Question: which of these 13 crystals that contain magnesium reaches a formation energy of -2.0132 eV/atom, within 0.0900 eV/atom? We answer it with MACE-MPA-0+D3(BJ) in MACE, one candidate per run.

We already know the mean nearest-neighbour distance of every candidate from earlier calculations:

```
candidate   structure  mean nearest-neighbour distance (Å)
MgZn2CdO4         R3m                                2.002
Mg2ZnTe2S        P3m1                                2.588
Mg2SiSnO6          Cm                                1.877
MgSiO3            R-3                                1.817
MgGeN2           P3m1                                1.883
MgCdSeS          P3m1                                2.500
Mg3Zn4CdO8         Pm                                1.987
MgZn2CdSe4         Pm                                2.495
MgZnCdO3           Cm                                2.013
Mg2ZnCd2S5       Imm2                                2.431
MgZnCd2Se4         Pm                                2.540
MgZrHfPbO6        I-4                                2.150
Mg3Cd3Se5S       P3m1                                2.565
```

For crystals that contain magnesium, earlier results show that a larger mean nearest-neighbour distance mostly goes with a higher formation energy. We use this to pick the next candidate.

The search begins with Mg2SiSnO6, which gives -2.4864 eV/atom. Too low. We move to a larger mean nearest-neighbour distance and choose MgZnCdO3, whose mean nearest-neighbour distance is 2.013 Å. The result is -1.8453 eV/atom. A linear estimate from the last two results gives a mean nearest-neighbour distance of about 1.977 Å. Among the crystals left, Mg3Zn4CdO8 is nearest, at 1.987 Å. It gives -1.9855 eV/atom. This is the crystal we were looking for.